This experiment searches 12 crystals of three elements for a formation energy of −1.80 eV/atom, allowing 0.08 eV/atom either way. Each candidate is calculated separately with PBE, using GPAW 26.7.0.

As a guide, the mean atomic mass of each candidate, already known, is listed in the following table.

| candidate | mean atomic mass (u) |
|---|---|
| NbSbO4 (Pnna) | 46.44 |
| In6GeS (P-6m2) | 99.20 |
| ScAlN2 (I4_1/amd) | 24.99 |
| Hf3WSi4 (Pmm2) | 103.96 |
| AlAuTe2 (R-3m) | 119.79 |
| Al2CoNi (Pm) | 42.90 |
| In3Au3Sb2 (Pmm2) | 147.36 |
| HgSbTe2 (P-6m2) | 144.39 |
| AlIn3O6 (R-3) | 46.74 |
| AlNi6Cu (P4/mmm) | 55.34 |
| TiNbN2 (P4/mmm) | 42.20 |
| K2PdH4 (I4/mmm) | 26.95 |

The choice of candidates is guided by a trend seen in earlier results for crystals of three elements: where the mean atomic mass is higher, the formation energy is mostly higher as well.

Starting with In3Au3Sb2, the calculated formation energy is −0.06 eV/atom. The result lies above the target, which points to a lower mean atomic mass. The next candidate is AlIn3O6, with 46.74 u, and it gives −1.83 eV/atom. The result matches the target of −1.80 eV/atom within the tolerance, and this crystal is the one sought. The search ends after two runs.